## Target density for MnCo (WC type): search over strain along [0001] under uniaxial stress

The aim is to find the strain along [0001] under uniaxial stress at which MnCo (WC type) has a density of 9.297 g/cm³, to within 0.020 g/cm³. Calculations use PBEsol in SIESTA. We can run the calculation at -3, -1.5, 0, +1.5 and +3 %, but not at any other setting.

The search begins at 0 %, which gives 9.395 g/cm³. So far the result is too high. It is known that stretching a crystal usually lowers its density. This points to +3 % as the next setting, which yields 9.236 g/cm³. From the last two runs, a linear estimate gives +1.8 %. At +1.5 %, the closest available setting, the result is 9.343 g/cm³. Neither +1.5 % nor +3 % meets the tolerance, although the target of 9.297 g/cm³ lies between their results and the two settings are neighbours. The closest result is 9.343 g/cm³, from +1.5 %. Drawing a straight line between both results gives about +2.1 % for the target.